# Finding the biaxial strain in the (0001) plane that gives Fe2S3O12 (R-3) its target in-plane stress

Goal: find the biaxial strain in the (0001) plane at which the in-plane stress of Fe2S3O12 (R-3) reaches −0.718 GPa, within 0.100 GPa. We run MACE-MPA-0 calculations in MACE 0.3.16. The only settings we can calculate are -2, -1, +1 and +2 %.

We begin with −2 %, which yields −1.434 GPa. The value so far is too low. Since more stretching needs more tensile stress, the next run moves to −1 %, which gives −0.713 GPa.

Target reached: −1 % gives −0.713 GPa. Total: two runs. For exactly −0.718 GPa, interpolation between runs suggests about −1.01 %.